The task is to find, among 10 crystals of space group R-3m that contain germanium, a crystal whose elastic constant C12 is 49.1 GPa, allowing a deviation of 4.0 GPa. We calculate the candidates one after another with MACE-MPA-0 in MACE.

Before we begin, it is helpful to see the mean nearest-neighbour distance of each candidate. The values in the table come from earlier calculations.

| candidate | mean nearest-neighbour distance (Å) |
|---|---|
| GeB4 | 1.859 |
| Zr2Hf2GeO10 | 2.141 |
| Ge3Sn3P8 | 2.474 |
| Si3Ge | 2.381 |
| NiRuGe4 | 2.503 |
| Mn2CdFe4Ge | 2.431 |
| HfGeO4 | 2.090 |
| Co3PtGeS2 | 2.289 |
| Ge3Sn3N8 | 1.998 |
| Ge3Sn3As8 | 2.603 |

Within crystals of space group R-3m that contain germanium, earlier results show that the elastic constant C12 is mostly lower when the mean nearest-neighbour distance is larger. This observation guides the choice that follows.

Our starting candidate is Mn2CdFe4Ge, whose elastic constant C12 is found to be 95.1 GPa. We are above the target, so we look for a larger mean nearest-neighbour distance. The choice falls on NiRuGe4, with 2.503 Å, which gives 101.9 GPa. The result for NiRuGe4 has moved away from the target, contrary to the rule of thumb. This shows that the mean nearest-neighbour distance is not the only factor that matters. Since the value is too high, the next candidate should have a larger mean nearest-neighbour distance. We take Ge3Sn3As8 (2.603 Å) and find 46.9 GPa. This crystal meets the target within the tolerance, which concludes the search.